**Finding the pressure that gives La2InAgSb4 (P-4m2) the wanted volume per atom**

For La2InAgSb4 (P-4m2), I'm looking for the pressure that gives a volume per atom of 26.324 Å³ ± 0.100 Å³, using PBEsol in SIESTA. The settings we could run are 0, 1.5, 3 and 6 GPa. Nothing in between was computed.

At 3 GPa the result is 25.753 Å³. The value so far is too low. Since pressure lowers the volume per atom, the next run goes to 0 GPa, which gives 26.978 Å³. A straight line through the last two runs reaches the target at about 1.6 GPa. The nearest available setting is 1.5 GPa, which gives 26.325 Å³. That is within the tolerance, so the search stops here.